# Which pressure gives the target Debye temperature in Rb2S (antifluorite)

Which pressure gives Rb2S (antifluorite) a Debye temperature of 126.85 K, within 2.00 K? This is found by calculation, with PBEsol in Quantum ESPRESSO. The choice is restricted to 0, 2, 4, 6 and 8 GPa.

A first run is made at 0 GPa. It gives 162.93 K. 2 GPa comes next and gives 162.00 K. The opening run, made at the end of the range, came out too high, which left only one direction to search. That moved towards the target without reaching it, so the next run goes further, to 6 GPa. It gives 142.71 K. On a linear estimate the target lies at about 9.3 GPa. The nearest setting that can be used is 8 GPa. It gives 127.26 K. Target met. 8 GPa gives 127.26 K, after four runs in all.